We searched for the share of Si replaced by Ge that brings the mean nearest-neighbour distance of SiC (single layer) to 1.8803 Å within 0.0040 Å, using PBE in GPAW. Runs are available only at 0, 25, 50, 75 and 100 %.

A first calculation at 50 % yields 1.8108 Å. The value is too low. With only one point, the direction is unclear, so we try 100 %, which gives 1.8791 Å. This lies close enough to the target of 1.8803 Å, and the search is complete after two runs.